**Searching crystals of three elements for a target effective hole mass**

We search 8 crystals of three elements for one with an effective hole mass of 0.49 mₑ, within 0.03 mₑ. Each candidate is calculated in turn with r2SCAN+rVV10 in VASP. The structures used here come from an earlier relaxation with rVV10.

For each candidate the minimum direct gap is already known from earlier calculations:

```
candidate          minimum direct gap (eV)
HfIn2Se3 (P2_1/m)                     0.39
WMo3O12 (Pm)                          2.66
ZrSn3S8 (P-3m1)                       1.76
WMo3Se12 (Pm)                         0.43
Ge2As2Te5 (P-3m1)                     0.44
SrSnO2 (Cmc2_1)                       1.21
In2SiS3 (P-1)                         1.99
WMo3S12 (Pm)                          1.14
```

Earlier results for crystals of three elements show that those with a larger minimum direct gap mostly have a larger effective hole mass. This guides the choice of candidates.

The search begins with ZrSn3S8. Its calculated effective hole mass is 0.75 mₑ. We need a lower value, so we choose SrSnO2 with its smaller minimum direct gap of 1.21 eV. It gives 0.47 mₑ. This crystal is the one we were looking for.